Which of 8 crystals of space group I4_1/a has a shear modulus of 27.0 GPa, within 0.9 GPa? We calculate the shear modulus for one candidate at a time. Each run uses PBEsol in Quantum ESPRESSO. The formation energy of each candidate was calculated earlier. The next table gives these values.

```
candidate  formation energy (eV/atom)
NaReO4                          −1.85
SrWO4                           −2.70
ZrHfO4                          −3.57
CaWO4                           −2.69
BaWO4                           −2.68
CaMoO4                          −2.61
MoPbO4                          −1.87
SrWS4                           −0.96
```

Among crystals of space group I4_1/a, a higher formation energy mostly goes with a lower shear modulus. This is known from earlier results. It guides the choice of candidates.

The first candidate is CaWO4. Its shear modulus comes out as 30.9 GPa. Too high. We move to a higher formation energy and choose CaMoO4 (−2.61 eV/atom). The result is 36.5 GPa. The result for CaMoO4 moved away from the target. This goes against the rule of thumb. So the formation energy is not all that counts. We continue the search. We are above the target. Next is MoPbO4, with a higher formation energy of −1.87 eV/atom. Its result is 26.5 GPa. The result is close enough to the target. This crystal is the answer.